Here we're looking for the pressure that gives SrCaTi2O6 (I-42m) a density of 4.68 g/cm³, within 0.01 g/cm³. The calculations are done with rigid-ion Morse in LAMMPS 22 Jul 2025. Keep in mind that the choices are 0, 2, 4 and 6 GPa. We can't do a run at any other setting.

Starting at 4 GPa, we get 4.63 g/cm³. The value so far is too low, and we know that pressure raises the density. That points us to 6 GPa, which gives 4.68 g/cm³. This is close enough to 4.68 g/cm³, within the tolerance, so the search is done after two runs.